Among 8 crystals that contain oxygen, we seek one whose band gap is 3.8 eV, to within 0.2 eV. Each candidate is calculated in turn with r2SCAN, using VASP 6.6.1.

The known values of the mean atomic mass for the candidates are given in the following table.

\begin{tabular}{lrr}
\hline
candidate & structure & mean atomic mass (u) \\
\hline
TiIrO3 & R3c & 58 \\
InBiO3 & Pnma & 74 \\
Li3NbO4 & I-43m & 22 \\
Ta3NbGa4O16 & C2 & 49 \\
SnO2 & P6\_222 & 50 \\
KSn2BiO6 & P4/mmm & 58 \\
KLaZrTiO6 & I-4 & 41 \\
LaO & zinc blende & 77 \\
\hline
\end{tabular}

Earlier results for crystals that contain oxygen show that those with a higher mean atomic mass mostly have a smaller band gap. This guides the choice of the next candidate.

The first calculation, for TiIrO3, yields a band gap of 0.0 eV.

As the result is too low, we proceed to Li3NbO4, whose mean atomic mass of 22 u is lower. The calculation gives 4.5 eV.

As the result is too high, we proceed to Ta3NbGa4O16, whose mean atomic mass of 49 u is higher. The calculation gives 3.8 eV.

The calculation for Ta3NbGa4O16 gives 3.8 eV, within the tolerance of the target, and the search is complete after three runs.